# Determining the biaxial strain in the (001) plane that yields a target in-plane stress in GaAlN2 (P-4m2)

Calculations with PET-MAD-S 1.6 in UPET are used to find the biaxial strain in the (001) plane at which the in-plane stress of GaAlN2 (P-4m2) matches -3.10 GPa, with a tolerance of 0.30 GPa. Runs were possible at -1, -0.5, +0.5 and +1 % only, and the discussion below is confined to these settings.

The search begins at +0.5 %, where the result is 1.41 GPa. At -1 %, the calculation gives -2.98 GPa. This setting was selected because the preceding value was too high and because more stretching needs more tensile stress. The result agrees with the target of -3.10 GPa to within the tolerance, so no further runs are required.